### Searching films with (11-20) faces for a target ionisation energy

Target: ionisation energy of 4.716 eV ± 0.100 eV among 12 films with (11-20) faces. Candidates are calculated one by one with HSE06@PBE in GPAW 26.7.0. All geometries come from a prior relaxation with PBE.

Earlier calculations give the band gap of each candidate:

\begin{tabular}{lrrr}
\hline
candidate & crystal structure & film & band gap (eV) \\
\hline
BaSrO2(11-20) & – & 8 Å, Ba at the surface & 3.03 \\
Y2Te2O(11-20) & P-6m2 & 6.0 Å & 1.65 \\
SrSnSe2(11-20) & R-3m & 4.4 Å & 2.69 \\
MgO(11-20) & P6\_3/mmc & 3.5 Å & 4.54 \\
MgZnSeS(11-20) & P3m1 & 8.1 Å & 3.56 \\
BiSb(11-20) & R3m & 9.0 Å & 0.28 \\
MgZnO2(11-20) & R3m & 8.2 Å & 3.58 \\
Cd2TeSe(11-20) & P3m1 & 4.5 Å & 2.86 \\
AlGa2P3(11-20) & P3m1 & 7.8 Å & 2.04 \\
CdZnS2(11-20) & R3m & 4.0 Å & 3.40 \\
MgCd2SeS2(11-20) & P3m1 & 6.3 Å & 2.90 \\
Al2AsP(11-20) & P3m1 & 9.9 Å & 2.35 \\
\hline
\end{tabular}

Earlier results for films with (11-20) faces show that those with a larger band gap mostly have a higher ionisation energy. This guides the choice of the next candidate. The search starts at SrSnSe2(11-20), which gives an ionisation energy of 4.886 eV. To bring the value down, Al2AsP(11-20) is chosen for its smaller band gap (2.35 eV). Result: 5.972 eV. Al2AsP(11-20) does not follow the trend in band gap and moves away from the target. Proceeding with the remaining candidates. To bring the value down, Y2Te2O(11-20) is chosen for its smaller band gap (1.65 eV). Result: 4.733 eV. The search ends with Y2Te2O(11-20) at 4.733 eV. Target 4.716 eV, three runs in total.